This section asks which biaxial strain in the (001) plane gives SrF2 (fluorite) a mean nearest-neighbour distance of 2.475 Å, within 0.002 Å. Each run is a PBEsol calculation in VASP 6.6.1. Runs can be carried out at -3.6, -2.4, -1.2 and 0 % but not in between or beyond these settings.

Our first run is at 0 % and gives 2.497 Å. So far the value is too high. Since stretching a crystal usually moves its atoms apart, the next run moves to the side that this points to, with -2.4 %, and gives 2.474 Å.

With 2.474 Å at -2.4 %, the target of 2.475 Å is reached, after two runs. By interpolation between the runs, 2.475 Å itself corresponds to about -2.30 %.